The task is to find, among 12 films with (11-20) faces that contain phosphorus, the one with an electron affinity of 5.266 eV within 0.040 eV. Calculations with LDA in VASP 6.6.1 treat the candidates one by one. A separate method, r2SCAN, supplies the relaxed crystal structures used here. Earlier calculations provide the band gap of every candidate. The table shows these values.

```
candidate          crystal structure    film  band gap (eV)
AlGa3InP5(11-20)                 R3m   7.8 Å           1.24
Al2SbP(11-20)                   P3m1  14.3 Å           0.66
Al4SbAsP2(11-20)                 R3m  10.1 Å           0.45
In3AsPN(11-20)                  P3m1   7.9 Å           0.58
Ga2PN(11-20)                     R3m   3.5 Å           2.29
B3AsP2(11-20)                   P3m1   9.8 Å           0.34
Al3GaP2N2(11-20)                P3m1   8.7 Å           0.92
Al4GaAsP4(11-20)                 R3m   5.8 Å           0.40
B2PN(11-20)                      R3m   5.8 Å           1.11
Al2In2P3N(11-20)                P3m1   9.6 Å           0.74
In2AsP(11-20)                    R3m   8.5 Å           0.95
Al2GaIn2P5(11-20)                R3m   8.0 Å           1.33
```

Earlier results for films with (11-20) faces that contain phosphorus show that those with a larger band gap mostly have a smaller electron affinity. This guides the choice of candidates. The first candidate is AlGa3InP5(11-20). Its electron affinity is 4.370 eV. The value is too low, so B3AsP2(11-20), with a smaller band gap of 0.34 eV, comes next and gives 5.248 eV. This crystal meets the target of 5.266 eV, so no further candidate follows.